The strain along [010] under uniaxial stress required for the uniaxial stress of WMo2Si6 (C222) to reach -7.00 GPa, within a tolerance of 0.60 GPa, is located by a series of PBEsol runs in VASP. The accessible settings were limited to -1.6, -0.8, +0.8 and +1.6 %, and no intermediate values were considered.

The search is started at -0.8 %, where -3.24 GPa is obtained. Because more stretching needs more tensile stress and the current value was too high, -1.6 % was chosen for the next run, giving -6.82 GPa. The result falls within the tolerance, and the search was terminated at this point.